**A target change in volume per atom among chlorine-doped crystals**

Out of 11 chlorine-doped crystals, we want the one with a change in volume per atom of 4.1 %, within 0.3 %. Candidates are calculated in turn with PBEsol, using VASP.

Here is the distance to the site's neighbours of each candidate, as found in earlier calculations.

| candidate | crystal structure | defect | mean distance to neighbours (Å) |
|---|---|---|---|
| BaZrO3 | I4/mcm | Cl-doped, cell of 30 atoms | 2.497 |
| NiTeSe | P3m1 | Cl-doped, cell of 27 atoms | 2.400 |
| In2TeC | R3m | Cl-doped, cell of 28 atoms | 2.889 |
| MgZnO2 | R-3m | Cl-doped, +2.4% biaxial strain in the (0001) plane, cell of 28 atoms | 2.420 |
| Mg6TeSe3S2 | P3m1 | Cl-doped, cell of 36 atoms | 2.676 |
| Zn2CdTeS2 | P3m1 | Cl-doped, cell of 36 atoms | 2.730 |
| BN | zinc blende | Cl-doped, cell of 32 atoms | 1.985 |
| NiS2 | Pa-3 | Cl-doped, cell of 24 atoms | 2.447 |
| Cs6ZnSnS6 | Cm | Cl-doped, cell of 28 atoms | 2.835 |
| SnSiO4 | Cmmm | Cl-doped, +0.8% biaxial strain in the (001) plane, cell of 24 atoms | 2.159 |
| ZnCdTe2 | P3m1 | Cl-doped, cell of 36 atoms | 2.743 |

Earlier results for chlorine-doped crystals show that those with a larger distance to the site's neighbours mostly have a smaller change in volume per atom. We use this to choose the next candidate.

We start with Cl-doped BaZrO3: 3.3 %. Too low. We move to a smaller distance to the site's neighbours and take Cl-doped MgZnO2, with 2.420 Å, which gives 3.9 %. The search stops with this crystal, since it is the one we were looking for.